One at a time, 9 sheets that contain selenium are calculated with PBE+D4 in CP2K 2026.2 until one gives an energy above the bulk of 0.329 J/m² within 0.005 J/m². Previously calculated values of the layer spacing for all candidates are collected in the table that follows.

```
candidate         form  layer spacing (Å)
GaSe          2 layers             7.9382
Ga2TeSe       2 layers             8.3918
Bi2TeSe2      2 layers             9.8079
BiSbTe2Se     2 layers             9.9283
Bi2Sb2Te3Se3  2 layers             9.9007
Bi2Te2Se      2 layers            10.0172
InSbSe3       2 layers             9.2807
Sb2Te2Se      2 layers            10.1289
GaSbTeSe2     3 layers             9.4246
```

Guided by earlier results for sheets that contain selenium, in which a larger layer spacing mostly accompanies a higher energy above the bulk, the search picks candidates accordingly.

The first candidate, Bi2Sb2Te3Se3, gives an energy above the bulk of 0.442 J/m². Next is Ga2TeSe, whose layer spacing of 8.3918 Å is smaller. Its result is 0.327 J/m². The result matches the target of 0.329 J/m², so this crystal is the one sought.